Which of 12 crystals of three elements has a Debye temperature of 392.51 K, within 20.00 K? We calculate the Debye temperature with PBEsol in the unnamed code, one candidate after another. For each candidate, the mean nearest-neighbour distance is already known from earlier calculations:

```
candidate	mean nearest-neighbour distance (Å)
NbSiC2 (P6_3mc)	1.953
HfCo4Ge6 (I-42m)	2.329
TiCu2Ag (I-4m2)	2.666
RhIrW6 (Pm-3)	2.554
Zr4SiGe7 (Cm)	2.660
Nb5MoN6 (P-6m2)	2.180
NbCu2Ir (P4/mmm)	2.620
CrPd3Pt (Cm)	2.697
Ta2VN3 (Amm2)	2.151
Pb5Br8Cl2 (P4/n)	3.027
ScInO3 (R3c)	2.071
LaNbO4 (C2/c)	1.973
```

Earlier results establish a rule that holds for crystals of three elements: as the mean nearest-neighbour distance rises, the Debye temperature mostly falls. This rule steers the search.

We begin with Pb5Br8Cl2, which gives 153.99 K.

Since the result is too low, the next candidate has a smaller mean nearest-neighbour distance. We choose NbCu2Ir (2.620 Å) and obtain 288.54 K.

From a linear estimate through the last two results, the target lies at a mean nearest-neighbour distance of about 2.306 Å. The closest remaining crystal, HfCo4Ge6 (2.329 Å), gives 369.06 K.

A straight line through the last two results crosses the target at a mean nearest-neighbour distance near 2.244 Å. We therefore calculate Nb5MoN6, whose mean nearest-neighbour distance of 2.180 Å is closest, and get 720.50 K.

After four runs, the search ends without a match. The results so far and the rule that guides the search place the wanted crystal at a mean nearest-neighbour distance between 2.180 Å and 2.329 Å, yet none of the untried candidates falls in this range. The closest result is that of HfCo4Ge6, at 369.06 K.